# Which of the films that contain selenium has the electron affinity we want

We have 12 films that contain selenium and want one whose electron affinity is 3.166 eV, give or take 0.040 eV. We calculate the electron affinity for one candidate after another with HSE06 in the unnamed plane-wave code. The table below collects the band gap of each candidate, as earlier calculations give it.

| candidate | crystal structure | film | band gap (eV) |
|---|---|---|---|
| ZnHgSe2(100) | Pna2_1 | 7.2 Å | 1.9 |
| Bi2SeO6(110) | Ccce | 5.3 Å | 4.4 |
| BaAgSeF(100) | P4/nmm | 4.3 Å | 2.1 |
| Cd4HgTe4Se(100) | Imm2 | 4.5 Å | 2.5 |
| ScInSe2(11-20) | R3m | 7.6 Å | 1.3 |
| Sr5TeSe4(001) | I4/m | 12.6 Å | 3.0 |
| Mg2ZnSe2S(100) | Cmc2_1 | 12.3 Å | 3.6 |
| Zn4BeTe2Se3(100) | Imm2 | 6.1 Å | 2.2 |
| Mg2Zn3TeSe4(11-20) | R3m | 4.1 Å | 3.4 |
| ZnGaAgSe3(010) | Cm | 8.0 Å | 2.5 |
| Zn4CdTeSe4(010) | Imm2 | 4.1 Å | 2.4 |
| Ba2HfSe4(100) | I4/mmm | 12.8 Å | 1.4 |

We lean on a trend from earlier results. In films that contain selenium, the ones with a larger band gap mostly show a smaller electron affinity, and that tells us where to look.

1. Our first calculation, for Zn4BeTe2Se3(100), gives an electron affinity of 3.561 eV.
2. Since we're above the target, we try Sr5TeSe4(001), with its larger band gap of 3.0 eV. It gives 2.038 eV.
3. Fitting a straight line to the last two results, we land at a band gap of roughly 2.4 eV. Among those left, Zn4CdTeSe4(010) is closest with 2.4 eV, and it gives 3.150 eV.

That matches what we want, so this crystal is our answer.